For In4Te2SeS (P3m1), a volume per atom of 33.2 Å³ is wanted, within 0.1 Å³. The biaxial strain in the (0001) plane that gives it is found from PBE+D3(BJ) calculations in VASP. Calculations can be carried out at 0, +1.5, +3 and +4.5 %, and at no other settings.

The starting point is 0 %. There, 31.6 Å³ is found. +3 % is chosen next. The reason is that the current value is too low and stretching a crystal usually gives it more volume. The run at +3 % gives 32.7 Å³. By a linear estimate, about +4.4 % is needed. This is rounded to +4.5 %. There, 33.2 Å³ is obtained. The result is close enough to 33.2 Å³, and the search is complete.

A summary of every run is given in the following table, in the order of calculation.

| strain (%) | volume per atom (Å³) |
|---|---|
| 0 | 31.6 |
| 3 | 32.7 |
| 4.5 | 33.2 |